Identifying crystals of space group C2 with a target maximum zone-centre phonon frequency without LO shift

Using MACE 0.3.16 at the MACE-MPA-0 level, we calculate the maximum zone-centre phonon frequency without LO shift of 13 crystals of space group C2 one at a time until a value of 1172 cm⁻¹, within 40 cm⁻¹, is found.

The mean nearest-neighbour distance of each candidate, known from earlier calculations, is listed below.

```
candidate      mean nearest-neighbour distance (Å)
Zr3Si3N8                                     1.813
Na2TaNbO6                                    2.066
CoNiCu                                       2.478
LuScSi2O7                                    1.735
TiSiO4                                       1.707
AlGaCu2Te2Se2                                2.500
Ti2GeO6                                      1.787
Nb8AsP7                                      2.518
AuSnAs                                       2.595
Al8CoCu3                                     2.482
LiAl4Ag3O8                                   1.892
HfSiGe2O8                                    1.721
Cu4SiCO6                                     1.612
```

Earlier results for crystals of space group C2 indicate that those with a larger mean nearest-neighbour distance mostly have a lower maximum zone-centre phonon frequency without LO shift, and this trend guides the choice of candidates.

The search starts with HfSiGe2O8, yielding 981 cm⁻¹.

With the value too low, a smaller mean nearest-neighbour distance is sought, and Cu4SiCO6 (1.612 Å) is selected. It returns 1462 cm⁻¹.

A straight line through the last two results places the target at a mean nearest-neighbour distance of about 1.678 Å. Of the remaining candidates, TiSiO4 (1.707 Å) comes closest and gives 1099 cm⁻¹.

The search concludes without identifying a suitable crystal. The data gathered so far, together with the search criterion, place the required mean nearest-neighbour distance in the range 1.612 Å to 1.707 Å, yet no candidate still awaiting calculation lies in this range. The nearest value, 1099 cm⁻¹, belongs to TiSiO4.